At which pressure does the lattice parameter c of Ba3ZrTi2O9 (Cmm2) come to 4.1903 Å, within 0.0070 Å? We determine this with PET-OMat-S in UPET 0.3.1. The available settings are 0, 2.5, 5, 7.5 and 10 GPa, and no others.

At 0 GPa, the first run yields 4.2409 Å. The value so far is too high. Since pressure usually shortens the lattice parameters, the next run moves to 5 GPa, which gives 4.1550 Å. A linear estimate from the last two runs places the target near 2.9 GPa. We run at 2.5 GPa, the closest setting available, and obtain 4.1940 Å. The result meets the target within the tolerance, and the search stops after three runs.